At which pressure does Sr2TiO4 (I4/mmm) reach a volume per atom of 12.3 Å³, within 0.1 Å³? We answer that by running PBEsol calculations in VASP 6.6.1. Keep in mind that the choices are 0, 5, 10 and 15 GPa. We can't do a run at any other setting.

At 10 GPa, the result is 12.6 Å³.
The value so far is too high, and we know that pressure lowers the volume per atom. That points us to 15 GPa, which gives 12.3 Å³.
This result meets the target within the tolerance, and with two runs made, we're finished.